At what biaxial strain in the (0001) plane does the in-plane stress of WMo3Te7Se (P3m1) reach 1.931 GPa, within 0.200 GPa? Calculations with rVV10 in the unnamed code answer this. Only a limited set of settings is available. It consists of -1.5, -0.75, +0.75 and +1.5 %.

Run one is at -0.75 %. It yields -1.107 GPa. Here the result is too low. It is known that more stretching needs more tensile stress. Following this, we try +0.75 %. It yields 1.051 GPa. Next comes a linear estimate. The last two runs point to about +1.36 %. At +1.5 %, the closest setting, the result is 2.048 GPa. It meets the tolerance. In total the search took three runs.